For SbI3 (R-3), which pressure gives a minimum direct gap of 1.65 eV, within 0.02 eV? We answer this with calculations in GPAW 26.7.0, using LDA. The calculations use structures that had previously been relaxed with PBE+D3(BJ). The choice of settings is limited to 0, 2, 4 and 8 GPa, and no further values can be calculated.

The search starts at 0 GPa. The result there is 1.94 eV. With the first setting already at the limit of the range and its result too high, every remaining candidate lies on one side. Next in line is 2 GPa, with a result of 1.84 eV. A straight line through the last two runs reaches the target at about 5.8 GPa. The nearest available setting is 4 GPa, which gives 1.75 eV. The last two points, joined by a straight line, reach the target at about 6.2 GPa. The closest available setting, 8 GPa, gives 1.64 eV. That is close enough to the target to count, and the search ends here.

For reference, the runs are gathered below in the sequence in which they were performed.

```
pressure (GPa)  minimum direct gap (eV)
0                                  1.94
2                                  1.84
4                                  1.75
8                                  1.64
```